Among 13 films with (111) faces, we search for one with a work function of 4.395 eV, within 0.060 eV, calculating each candidate in turn with PBE in the unnamed plane-wave code.

From earlier calculations, the mean nearest-neighbour distance of each candidate is known. The values are as follows.

| candidate | crystal structure | film | mean nearest-neighbour distance (Å) |
|---|---|---|---|
| La3In(111) | Cu3Au type | 8.8 Å | 3.44 |
| MnNi6Pt(111) | – | 8 Å, Mn at the surface | 2.52 |
| Tl2WCl6(111) | Fm-3m | 5.8 Å | 2.57 |
| YPb3(111) | Cu3Au type | 14.1 Å | 3.29 |
| Ta9Nb2(111) | – | 10 Å, Nb at the surface | 2.75 |
| Mn3Ga2Fe3(111) | – | 8 Å, Mn at the surface | 2.57 |
| Ag(111) | fcc | 14.4 Å | 2.92 |
| TaIr3(111) | Cu3Au type | 6.8 Å | 2.71 |
| FeNi6Pt(111) | – | 8 Å, Fe at the surface | 2.50 |
| In3Sn(111) | – | 9 Å, Sn at the surface | 3.13 |
| MnPt3(111) | Cu3Au type | 11.3 Å | 2.75 |
| Ga2Fe3Ni3(111) | – | 8 Å, Ni at the surface | 2.50 |
| VPt3(111) | Cu3Au type | 6.8 Å | 2.70 |

Earlier data on films with (111) faces suggest that the mean nearest-neighbour distance and the work function move apart: a larger mean nearest-neighbour distance mostly comes with a smaller work function. The choice of candidates follows this.

MnPt3(111) goes first, with a work function of 5.171 eV.

To bring the value down, we try In3Sn(111), with a mean nearest-neighbour distance of 3.13 Å, which is larger. It returns 4.161 eV.

The result falls short. The next candidate, Ag(111), has a smaller mean nearest-neighbour distance of 2.92 Å and yields 4.434 eV.

This crystal fits the target, and the search finishes after three runs.